A longitudinal speed of sound of 8.1 km/s, within 0.1 km/s, is the target for a search among 10 crystals that contain silicon. Each candidate is calculated in turn with PET-OMAD-S in UPET.

Values of mean atomic mass, already known, are tabulated for the candidates below.

| candidate | structure | mean atomic mass (u) |
|---|---|---|
| ZrSiC2 | P6_3mc | 35.8 |
| LaIrSi3 | I4mm | 83.1 |
| TiSi2 | Fddd | 34.7 |
| SrCd2Si2 | I4/mmm | 73.7 |
| Zr2Hf2Si4SeS3 | I4mm | 68.9 |
| HfSiGeN4 | Cc | 47.9 |
| SrAu2Si2 | I4/mmm | 107.5 |
| VWSi4 | P4/mmm | 57.9 |
| Si4SnC | P1 | 40.5 |
| Zr2HfTiSi3Ge | Pm | 70.7 |

Earlier results for crystals that contain silicon show that those with a higher mean atomic mass mostly have a lower longitudinal speed of sound. For crystals that contain silicon, this is used to guide the choice.

1. The search starts with ZrSiC2, which gives 7.2 km/s.
2. As the last value lies below the target, TiSi2, with a lower mean atomic mass of 34.7 u, follows. It yields 8.1 km/s.

The target of 8.1 km/s is met, so this is the crystal that was looked for.